The goal is a maximum zone-centre phonon frequency without LO shift of 383.4 cm⁻¹, within 20.0 cm⁻¹. There are 8 crystals that contain hafnium to choose from, and each is calculated with PET-OMat-S in UPET only when needed. Known in advance is the mean atomic mass of each candidate, as listed here:

```
candidate           mean atomic mass (u)
HfTa2Si4Ge2 (C222)                    89
HfTiSe4 (Cmmm)                        90
HfTi2SnO8 (P2)                        43
HfIn (CsCl type)                     147
Hf2CoNi3Si4 (Cm)                      70
HfNbSi4 (F222)                        64
Hf2TiVO8 (Pmmm)                       49
HfZnN2 (I4_1/amd)                     68
```

In earlier results for crystals that contain hafnium, crystals with a higher mean atomic mass mostly show a lower maximum zone-centre phonon frequency without LO shift. That is the rule used here to select candidates.

The search begins with HfTi2SnO8, whose maximum zone-centre phonon frequency without LO shift is 775.6 cm⁻¹. That is too high, so the next candidate should have a higher mean atomic mass: HfTiSe4, with 90 u. It gives 285.5 cm⁻¹. Drawing a straight line through the last two results gives a mean atomic mass of about 81 u. The closest remaining candidate is HfTa2Si4Ge2, at 89 u, which gives 380.6 cm⁻¹. This crystal matches the target of 383.4 cm⁻¹ within the tolerance, so it is the one we were looking for.